At which biaxial strain in the (0001) plane does the strain normal to the plane of Nb3CoS6 (P6_322) reach -2.256 %, within 0.200 %? This is answered with GFN1-xTB calculations in tblite. Only the following settings can be run: -3, -1.5, +1.5 and +3 %.

A first calculation at -1.5 % gives 1.252 %.

Current value: too high. Because a crystal that is stretched in a plane usually gets thinner across it, the search moves toward +1.5 %. Result: -1.129 %.

The linear estimate from the last two runs is about +2.9 %. The nearest setting that can be used is +3 %. It gives -2.137 %.

That is within tolerance: +3 % gives -2.137 %, after three runs in all.